Using PBEsol in GPAW, the maximum atomic spin moment of 11 crystals of two elements is calculated one candidate at a time until one lies within 0.1 μB of 0.9 μB. Before these calculations, all structures had been relaxed with PBE.

Earlier calculations give the density of states near the Fermi level for every candidate, as shown in the following table.

```
candidate   structure  DOS within 0.2 eV of the Fermi level (states/eV per atom)
FeO          P4_2/mmc                                                      0.956
Mn3Sn        P6_3/mmc                                                      0.961
Fe4Pd            R-3m                                                      0.924
NiPd        CsCl type                                                      1.522
FePd        NiAs type                                                      0.844
CoAg        CsCl type                                                      1.237
FeCo3            Pmm2                                                      1.128
Ga3Ru5           Cmmm                                                      0.740
Co3Ag      Cu3Au type                                                      1.191
NiPd        NiAs type                                                      1.832
FeNi             P4mm                                                      0.766
```

Earlier results for crystals of two elements show that those with a higher density of states near the Fermi level mostly have a smaller maximum atomic spin moment. This trend guides the choice of candidates. The search begins with Co3Ag. Its maximum atomic spin moment is 1.8 μB. This lies above the target. With its higher density of states near the Fermi level of 1.522 states/eV per atom, NiPd (CsCl type) is calculated next and gives 0.8 μB. This result lies within the tolerance, so this crystal is the one looked for.